## Finding a crystal with a given band gap among crystals that contain aluminium

Aim: among 14 crystals that contain aluminium, find one with a band gap of 4.60 eV, within 0.10 eV. Candidates are calculated one by one with vdW-DF-cx in VASP 6.6.1. The structures used here were first relaxed with PBE. The mean atomic mass is already known for each candidate:

```
candidate          mean atomic mass (u)
AlIn2P3 (P3m1)                     58.3
Sc2AlGaO6 (R3)                     28.3
ZnAl (Pmma)                        46.2
HfVAlC (P3m1)                      67.1
Y2ScAlN4 (R-3m)                    38.2
HfVAlC (P-3m1)                     67.1
AlGa4As5 (Cm)                      68.0
ScAlIn2N4 (I-42m)                  44.7
AlGa2As3 (Imm2)                    65.2
YAlGe (Cmcm)                       62.8
Al2GaPN2 (P2_1)                    30.4
AlIn2AsN4 (I-42m)                  48.4
Al2GaAsN2 (P2_1)                   37.8
AlIn2BN4 (I-42m)                   40.4
```

The choice of candidate relies on earlier results for crystals that contain aluminium, in which a higher mean atomic mass mostly came with a smaller band gap.

For AlGa4As5, calculated first, the result is 0.36 eV. Since the value is below the target, Sc2AlGaO6 follows, with its lower mean atomic mass of 28.3 u. It gives 4.53 eV. This crystal meets the target within tolerance, found after two runs. End of search.